Calculations with PBE in VASP, made for one candidate at a time, are to find which of 15 point defects in crystals that contain germanium has a substitution energy of 4.361 eV, within 0.300 eV. The change in volume per atom of every candidate is known from previous calculations and is collected in the following table.

| candidate | crystal structure | defect | change in volume (%) |
|---|---|---|---|
| W4Si7Ge | Amm2 | As-doped, cell of 24 atoms | 1.079 |
| Si7Ge3 | Imm2 | Al-doped, cell of 30 atoms | 0.444 |
| SiGeSnN4 | Imma | Al-doped, cell of 28 atoms | -0.354 |
| Hf2SiGeO8 | I-4 | In-doped, cell of 24 atoms | 2.084 |
| Co2NiSiGe | P-6m2 | Cu-doped, +1.5% biaxial strain in the (0001) plane, cell of 30 atoms | -0.151 |
| WGe2 | I4/mmm | Ga-doped, cell of 27 atoms | -0.120 |
| GeSnO4 | Cmmm | Al-doped, cell of 24 atoms | -0.112 |
| Si5GeN8 | Pm | Se-doped, cell of 28 atoms | 6.427 |
| SiGeO4 | P2_12_12 | Bi-doped, cell of 24 atoms | 7.762 |
| Si4GeSnC4 | P3m1 | B-doped, cell of 30 atoms | 1.569 |
| Si5Ge2C | R3m | As-doped, cell of 32 atoms | 0.248 |
| GeSn3O8 | Pmmm | F-doped, cell of 24 atoms | 3.429 |
| Zr2SiGeO8 | I-4 | Y-doped, cell of 24 atoms | 2.747 |
| Pd6Si2Ge | P3 | Al-doped, cell of 27 atoms | 0.360 |
| SiGe5N8 | R-3m | C-doped, cell of 28 atoms | 0.956 |

Since earlier results for point defects in crystals that contain germanium mostly pair a larger change in volume per atom with a higher substitution energy, the candidates are chosen accordingly.

For Al-doped SiGeSnN4, the first candidate, the calculated substitution energy is -1.315 eV.

Too low a result calls for a larger change in volume per atom. The choice falls on F-doped GeSn3O8, whose change in volume per atom is 3.429 %, and it gives -0.287 eV.

To raise the value, a crystal with a larger change in volume per atom is needed. Bi-doped SiGeO4, with 7.762 %, gives 4.541 eV.

This crystal meets the target, and the search ends after three runs.